I wanted to find which of 8 crystals that contain tungsten has a Fermi velocity of 4.51 ×10⁵ m/s, within 0.10 ×10⁵ m/s, calculating the Fermi velocity for one candidate at a time with vdW-DF-C09 in SIESTA 5.4.2. The crystal structures were relaxed beforehand with PBEsol.

Known mean atomic mass of the candidates:

| candidate | mean atomic mass (u) |
|---|---|
| ZrWC2 (R-3m) | 74.8 |
| ReW3 (R-3m) | 184.4 |
| FeW3 (R-3m) | 151.8 |
| CoNi2W (F-43m) | 90.0 |
| W3Mo (R-3m) | 161.9 |
| Al2CoW (P4/mmm) | 74.2 |
| NbWC2 (R-3m) | 75.2 |
| TaW3 (Cmmm) | 183.1 |

Among crystals that contain tungsten, earlier results indicate that a higher mean atomic mass usually comes with a higher Fermi velocity. This tells me which candidate to try.

I began with W3Mo, whose Fermi velocity I calculated as 7.84 ×10⁵ m/s.

Since the value exceeds the target, I took NbWC2, whose mean atomic mass is lower at 75.2 u. The result was 7.04 ×10⁵ m/s.

To bring the value down, I picked Al2CoW, with a lower mean atomic mass (74.2 u), and got 4.11 ×10⁵ m/s.

Since the value falls short of the target, I took ZrWC2, whose mean atomic mass is higher at 74.8 u. The result was 6.02 ×10⁵ m/s.

None of the candidates met the target of 4.51 ×10⁵ m/s. From the search rule and the results of four runs, I expect the wanted crystal to have a mean atomic mass between 74.2 u and 74.8 u. No untried candidate lies in that interval. My closest result is 4.11 ×10⁵ m/s, for Al2CoW.